The task here is to find the biaxial strain in the (110) plane that brings the density of TaC (rock salt) to 14.457 g/cm³, with a tolerance of 0.010 g/cm³. The answer comes from calculations with r2SCAN using VASP 6.6.1. Calculations are available only at the following settings: -1.5, -1, -0.5 and 0 %.

The search begins at 0 %, where the result is 14.368 g/cm³. The value so far is too low. Since stretching a crystal usually lowers its density, the next setting should lie on the side this indicates, so we try -0.5 %. It gives 14.461 g/cm³.

The result lies within the tolerance, so no further runs are needed. By interpolation between the runs, we can estimate that exactly 14.457 g/cm³ is reached at about -0.478 %.